**Searching crystals that contain tellurium for a target minimum direct gap**

The question is which of 10 crystals that contain tellurium reaches a minimum direct gap of 1.943 eV, with a tolerance of 0.080 eV. DD-RSH-CAM calculations in VASP test one candidate at a time. Geometries come from a prior relaxation with r2SCAN+D3(BJ).

Known for all candidates is the mean atomic mass, listed here:

| candidate | structure | mean atomic mass (u) |
|---|---|---|
| AsTeI | P3m1 | 110 |
| BiTeI | P3m1 | 154 |
| Te2C | R-3c | 89 |
| Te2C | Pbcn | 89 |
| Te2C | Pnma | 89 |
| BeTe | P-3m1 | 68 |
| SbTeI | P3m1 | 125 |
| TeCO | R3m | 52 |
| WTeS | R3m | 114 |
| PTeH2C8F3 | P-1 | 21 |

Earlier results for crystals that contain tellurium show that those with a higher mean atomic mass mostly have a smaller minimum direct gap, and this guides the choice.

BeTe comes first. Its minimum direct gap is 3.570 eV.

That is too high, so a crystal with a higher mean atomic mass comes next: WTeS, with 114 u. It gives 1.941 eV.

Its result matches the target of 1.943 eV within the tolerance, and the search stops after two runs.